## The mean nearest-neighbour distance of ZrTaNb2N4 (P3m1) as a function of biaxial strain in the (0001) plane

At which biaxial strain in the (0001) plane does ZrTaNb2N4 (P3m1) reach a mean nearest-neighbour distance of 2.21 Å, within 0.01 Å? We answer this with LDA calculations in VASP 6.6.1. Only the settings -2.4, -1.2, 0, +1.2 and +2.4 % are available for runs.

We start at 0 % and obtain 2.18 Å. So far the result is too low. Given that stretching a crystal usually moves its atoms apart, +1.2 % is the natural next step, and it gives 2.19 Å. The linear estimate from the last two runs is about +3.6 %. At +2.4 %, the nearest setting available, the result is 2.21 Å. Since this falls within the tolerance, no further run is needed.